Calculations at the PBE level in the unnamed code were used to locate the pressure at which NbMoO5 (Amm2) attains a lattice parameter b of 3.8330 Å, to within 0.0010 Å. Runs can be carried out only at 0, 2, 4, 6 and 8 GPa, with no intermediate settings.

The search starts at 0 GPa with a result of 3.8442 Å. So far the value is too high. It is known that pressure usually shortens the lattice parameters, and the search therefore continues with 4 GPa, for which we obtain 3.8327 Å. After two runs, the setting 4 GPa yields 3.8327 Å, which satisfies the target of 3.8330 Å. An exact value of 3.8330 Å would correspond, by interpolation, to about 3.90 GPa.